Problem: at which biaxial strain in the (110) plane does the density of LiNiO2 (P4/mmm) reach 4.95 g/cm³, to within 0.01 g/cm³? This is answered by calculations with PBE in VASP 6.6.1. The runs are restricted to -0.75, 0, +0.75 and +1.5 %, and no other settings are available.

Starting at +0.75 %, the calculation gives 4.99 g/cm³. The value so far is too high. Since stretching a crystal usually lowers its density, the next setting to try is +1.5 %, which gives 4.95 g/cm³. This is within the tolerance of the target, so the search ends here.